Using PBE in VASP 6.6.1, we determined the strain along [1-100] under uniaxial stress required for the mean nearest-neighbour distance of CaMg2Sb2 (P-3m1) to equal 2.951 Å within 0.001 Å. Runs are available at -1.2, 0, +1.2 and +2.4 % and at no other settings.

At +2.4 %, the initial run gave a value of 2.958 Å. The current result was too high, and given that stretching a crystal usually moves its atoms apart, the appropriate next setting was 0 %. This run returned 2.951 Å. With this value inside the tolerance, the search was concluded.